We sought the biaxial strain in its plane at which the film height of NbSO (single layer) reaches 2.755 Å within 0.005 Å, using PBEsol calculations in VASP. Calculations are available only at the following settings: -2.4, -1.2, 0, +1.2 and +2.4 %.

At 0 %, the calculation gives 2.707 Å.
This is too low, and since the direction of change is not yet known, a second run was made at +2.4 %. It gives 2.660 Å.
A straight line through the last two runs reaches the target at about −2.5 %. The nearest available setting, −2.4 %, gives 2.758 Å.
The result is within the tolerance, so no further runs were required.

The following table gathers the runs described above, arranged in the order in which they were made.

| strain (%) | height (Å) |
|---|---|
| 0 | 2.707 |
| 2.4 | 2.660 |
| −2.4 | 2.758 |